A crystal with a volume per atom of 26.33 Å³, within a tolerance of 0.60 Å³, is sought among 11 crystals of space group Cm. Calculations are performed one crystal at a time, with PBEsol in VASP 6.6.1. For guidance, the mean atomic mass of every candidate, known in advance, is tabulated below.

```
candidate     mean atomic mass (u)
B6AsN5                       17.48
YScInN3                      48.45
Al4InSb2As3                  69.10
Si6GeC5                      25.10
Ta3NbV2AsP5                  80.62
AlInB10As12                  47.87
V4AlPd2Bi                    81.57
Ga2In5Ag3Au2                119.26
BaSr3Cu4O8                   48.90
Hg5SeS4                     121.02
ZrHf5Al2N2                  106.57
```

Earlier results for crystals of space group Cm show that those with a higher mean atomic mass mostly have a larger volume per atom. This is used to guide the choice of candidates.

1. The search begins with Si6GeC5, giving 11.65 Å³.
2. As the last result is too low, Ga2In5Ag3Au2, with a higher mean atomic mass (119.26 u), was calculated next and gave 20.28 Å³.
3. Being below the target, the result points to a higher mean atomic mass. For Hg5SeS4 (mean atomic mass 121.02 u), the calculation gave 26.18 Å³.

The value falls within the tolerance, so the search was stopped at this crystal.